This study seeks the pressure that brings the density of ZrGe (Pnma) to 7.62 g/cm³, within 0.06 g/cm³, by means of r2SCAN calculations with the unnamed plane-wave code. In the present work, only the settings 0, 7, 15 and 30 GPa were accessible to calculation.

At 0 GPa, the first result is 7.24 g/cm³.

The value obtained so far is too low. Since pressure raises the density, the next run used 15 GPa, which gave 7.94 g/cm³.

A linear estimate from the last two runs gives about 8.1 GPa. The nearest setting that can be used is 7 GPa, yielding 7.59 g/cm³.

The value thus meets the target of 7.62 g/cm³ within the stated tolerance, and the search ends here after three runs.